The pressure at which the lattice parameter a of Ti2Al5Ni (P2) attains 4.622 Å, to within 0.010 Å, is to be determined. For this purpose, calculations are carried out with LDA using SIESTA. The settings open to calculation are restricted to 0, 4, 8 and 16 GPa.

A first calculation is made at 0 GPa, giving 4.677 Å. Because the current result is too high and pressure usually shortens the lattice parameters, the search proceeds to 4 GPa. The value found there is 4.620 Å. This is within the tolerance, and the search ends. If the runs are interpolated, exactly 4.622 Å corresponds to about 3.86 GPa.